Adjusting the pressure to reach a set lattice parameter b in FeS2 (Pnnm)

The pressure at which the lattice parameter b of FeS2 (Pnnm) attains 5.2565 Å, within 0.0060 Å, was located by means of PBEsol calculations in VASP. Runs are available at 0, 5, 10 and 15 GPa and at no other settings.

The first calculation, at 0 GPa, gave 5.3382 Å.

The current result was too high, and given that pressure usually shortens the lattice parameters, the appropriate next setting was 5 GPa. This run returned 5.2942 Å.

The last two results, joined by a straight line, point to about 9.3 GPa. A calculation at the nearest available setting, 10 GPa, gave 5.2553 Å.

The result is within the tolerance, and no further runs were needed. In total the search took three runs.